Here we search for the share of As replaced by P that gives ZrAs2 (Pnma) a mean nearest-neighbour distance of 2.5939 Å, within 0.0070 Å, using PET-OMat-S in UPET. The choice is limited to 0, 37.5, 50, 87.5 and 100 %, the only settings at which runs can be made.

Start with 87.5 %: the result is 2.6173 Å.

This is above the target, but one point does not give a direction. A second run at 37.5 % gives 2.6828 Å.

The value moved the wrong way. On the other side, at 100 %, it is 2.5972 Å.

This meets the target within the tolerance, and the search ends.